## Crystals of three elements screened for mean nearest-neighbour distance

The question is which of 11 crystals of three elements has a mean nearest-neighbour distance of 2.95 Å, within 0.04 Å. I calculated the mean nearest-neighbour distance for one candidate at a time, with PET-OMat-S in UPET.

Below is the mean atomic mass of each candidate, known before the search.

```json
[
  {"candidate": "BaAlGe (I4_1md)", "mean atomic mass (u)": 79.0},
  {"candidate": "InFe2O4 (R-3m)", "mean atomic mass (u)": 41.5},
  {"candidate": "GaAgO2 (I-42d)", "mean atomic mass (u)": 52.4},
  {"candidate": "TiNb2Al9 (C2/m)", "mean atomic mass (u)": 39.7},
  {"candidate": "Ga2CO (P3m1)", "mean atomic mass (u)": 41.9},
  {"candidate": "Ti2SiN (R-3m)", "mean atomic mass (u)": 34.5},
  {"candidate": "CoIrGe2 (P2_1)", "mean atomic mass (u)": 99.1},
  {"candidate": "InAu2Pd (Pmmm)", "mean atomic mass (u)": 153.8},
  {"candidate": "Ge2TeS (P4/mmm)", "mean atomic mass (u)": 76.2},
  {"candidate": "MgZnO2 (Cm)", "mean atomic mass (u)": 30.4},
  {"candidate": "TaRuN2 (P-6m2)", "mean atomic mass (u)": 77.5}
]
```

Earlier results tell us something about crystals of three elements. When the mean atomic mass is higher, the mean nearest-neighbour distance is mostly larger too. I relied on that.

CoIrGe2 came first. Its mean nearest-neighbour distance is 2.38 Å. Too low, so I picked InAu2Pd, whose mean atomic mass is higher at 153.8 u. Its result is 2.92 Å. So this is the crystal that meets 2.95 Å.